Finding the biaxial strain in the (110) plane that gives HoAs (rock salt) a chosen density

The goal here is to find the biaxial strain in the (110) plane at which HoAs (rock salt) has a density of 8.075 g/cm³, within 0.030 g/cm³. We answer this with PET-OMat-S, using UPET 0.3.1. The runs can only be made at the following settings: -3, -1.5, 0, +1.5 and +3 %.

As a starting point, we take -3 %. The result is 8.530 g/cm³. At this point the value is too high. It is known that stretching a crystal usually lowers its density, so the search moves to -1.5 %. The result there is 8.353 g/cm³. A linear estimate from the last two runs puts the target near +0.9 %. The nearest setting we can use is +1.5 %. It gives 8.017 g/cm³. One result at -1.5 % and one at +1.5 % enclose the target. The next step is 0 %, between them, with a result of 8.181 g/cm³. Since 0 % and +1.5 % are neighbours and their results bracket 8.075 g/cm³ without either being close enough, no setting satisfies the tolerance. We report +1.5 % as the closest, with 8.017 g/cm³, and note that linear interpolation gives about +1.0 % for the target.